# Reaching a target volume per atom in In2Ni3Au (P6/mmm) through the biaxial strain in the (0001) plane

To find the biaxial strain in the (0001) plane at which In2Ni3Au (P6/mmm) has a volume per atom of 15.36 Å³ (within 0.02 Å³), I ran LDA calculations in VASP. The set of possible settings is fixed: -2.4, -1.6, -0.8 and 0 %.

A first calculation at 0 % returns 15.84 Å³. So far the value is too high. The next setting follows from the fact that stretching a crystal usually gives it more volume, which points to -0.8 %. Its result is 15.68 Å³. Linearly, the last two runs point to about -2.40 %. The nearest setting is -2.4 %, and the calculation there gives 15.35 Å³. This is close enough to 15.36 Å³, and the search ends after three runs.